Calculations with PBEsol in VASP 6.6.1 are performed on one candidate at a time to find which of 13 crystals of space group Pm has a minimum direct gap of 1.5 eV, within 0.1 eV. Earlier calculations provide the mean nearest-neighbour distance for each candidate, as summarized below.

```
candidate,mean nearest-neighbour distance (Å)
YAl6GaN8,1.9105
ZnAl2SiN4,1.8131
Al6Sb3As2P,2.4880
GaAlAs2,2.4520
YAl2GaO6,1.8673
Mg2ZnCdTe4,2.7117
Zr2HfSiO8,1.9523
Al2Ga3InN6,1.9242
Al6SbAsP4,2.3970
TiSi2GeO8,1.8234
CdPbTe2O6,2.0045
Mg2BeCd2HgS6,2.3464
ZrSi5N8,1.7532
```

For crystals of space group Pm, it is known from earlier results that the minimum direct gap is mostly smaller where the mean nearest-neighbour distance is larger. This relation served as a guide in the search. The first crystal examined is ZrSi5N8, and its minimum direct gap is 2.7 eV. The value is too high, and CdPbTe2O6, having a larger mean nearest-neighbour distance of 2.0045 Å, is therefore examined. It gives 1.7 eV. This result is too high, so a crystal with a larger mean nearest-neighbour distance is taken next: Mg2BeCd2HgS6, with a mean nearest-neighbour distance of 2.3464 Å. It gives 1.6 eV. This crystal meets the target within the tolerance and is thus the one being looked for.